Candidates are 11 crystals that contain calcium. Want maximum zone-centre phonon frequency without LO shift at 153.25 cm⁻¹, within 20.00 cm⁻¹. PBE in GPAW, one at a time. Each candidate already has a calculated volume per atom. The values are below.

| candidate | structure | volume per atom (Å³) |
|---|---|---|
| CaMn2Sb2 | P-3m1 | 25.508 |
| CaCd2As2 | P-3m1 | 24.713 |
| NaCaLaI6 | P312 | 43.574 |
| Ca2ZrSnO6 | P4/mmm | 13.711 |
| CaGa2As2 | R-3m | 23.882 |
| CaAl2SiPb | P3m1 | 24.471 |
| CaGa2C2 | P2/m | 15.291 |
| CaMgAsI | Pmm2 | 37.322 |
| CaGaGeH | P3m1 | 18.060 |
| Ca3Te2Se | P-6m2 | 30.929 |
| CaSi | Cmcm | 23.858 |

For crystals that contain calcium, a larger volume per atom mostly goes with a lower maximum zone-centre phonon frequency without LO shift. That is from earlier results. We use it to pick the next candidate.

Began with CaMgAsI, which gives 325.49 cm⁻¹.

Too high. Next comes NaCaLaI6, whose volume per atom is larger at 43.574 Å³. Its result is 149.02 cm⁻¹.

This crystal is the one we wanted. Search done after two runs.